Volume per atom of ReW2O9 (P-3m1) as a function of strain along [11-20] under uniaxial stress

Sought: the strain along [11-20] under uniaxial stress that gives ReW2O9 (P-3m1) a volume per atom of 13.824 Å³ ± 0.007 Å³. Method: PBE. Program: SIESTA. Calculations are available only at -3, -2, -1 and 0 %.

Run 1: 0 %, result 13.909 Å³.

The result is too high. The next setting, -2 %, was taken on the side indicated by the fact that stretching a crystal usually gives it more volume. It gave 13.821 Å³.

This is within the tolerance of the target, and the search ends.

Exactly 13.824 Å³ corresponds, by interpolation between the runs, to about -1.93 %.